For ZrSi2O6 (C222), the mean nearest-neighbour distance should come to 1.6426 Å, within 0.0005 Å, and the task is to find the biaxial strain in the (001) plane that does this. Calculations are made with LDA in CP2K 2026.2. For reference, the settings that can be run are -2.4, -1.2, 0, +1.2 and +2.4 %. Values in between cannot be computed directly.

The first run, at -2.4 %, gives 1.6404 Å. The value so far is too low. Since stretching a crystal usually moves its atoms apart, the next run moves to 0 %, which gives 1.6453 Å.

The straight line through the two latest points crosses the target at roughly -1.3 %. At -1.2 %, the nearest setting, the value is 1.6427 Å. That is close enough to the target of 1.6426 Å, and the search stops after three runs.